The task is to find the pressure giving Sc3GaO6 (R3) a mean nearest-neighbour distance of 1.9752 Å, to within 0.0030 Å. Runs are done with PBEsol in the unnamed plane-wave code. The available settings are limited to 0, 5, 10 and 20 GPa.

We start at 20 GPa and obtain 1.9319 Å.

So far the result is too low, and pressure usually brings the atoms closer together. The search therefore moves to 5 GPa, giving 1.9741 Å. The result meets the target of 1.9752 Å within tolerance, and the search is complete.